Which of 15 films that contain selenium has an ionisation energy of 5.509 eV, within 0.070 eV? The ionisation energy is calculated with PBEsol in GPAW, one candidate at a time. Earlier calculations give the mean nearest-neighbour distance of each candidate:

| candidate | crystal structure | film | mean nearest-neighbour distance (Å) |
|---|---|---|---|
| GaAuTeSe(11-20) | R3m | 4.3 Å | 2.4862 |
| Y4SeC2S(11-20) | – | 7 Å, S at the surface | 2.4015 |
| CaSe(110) | rock salt | 12.5 Å | 2.8666 |
| HfTiSe4(110) | I4_1/amd | 9.3 Å | 2.4324 |
| Zn5Se3S2(110) | – | 10 Å, S at the surface | 2.3441 |
| Zn2SeS(11-20) | P3m1 | 5.8 Å | 2.3006 |
| Hg2TeSe(11-20) | R3m | 9.0 Å | 2.6524 |
| Nb2SeCO2(100) | P2_1 | 10.9 Å | 2.0179 |
| GeSe2(110) | I-42d | 12.2 Å | 2.3255 |
| GeSnTeSe(110) | P4mm | 8.9 Å | 2.7070 |
| CdSe(110) | zinc blende | 4.3 Å | 2.5566 |
| CdPbSe2(11-20) | R-3m | 6.2 Å | 2.7111 |
| Ga2Se3(0001) | P6_122 | 12.8 Å | 2.3992 |
| CsYHgSe3(110) | Cmcm | 8.1 Å | 2.7781 |
| MgHg2SeS2(100) | I-4m2 | 4.2 Å | 2.4497 |

Earlier results for films that contain selenium show that a larger mean nearest-neighbour distance mostly goes with a lower ionisation energy. This guides the choice.

For Zn2SeS(11-20), the first candidate, the ionisation energy comes out as 6.071 eV. Above the target. Next is MgHg2SeS2(100), whose mean nearest-neighbour distance is larger at 2.4497 Å, giving 5.606 eV. By a linear estimate from the last two results, the target lies near a mean nearest-neighbour distance of 2.4808 Å. The closest candidate left is GaAuTeSe(11-20) (2.4862 Å), which yields 5.463 eV. The search ends here. This crystal meets the target of 5.509 eV.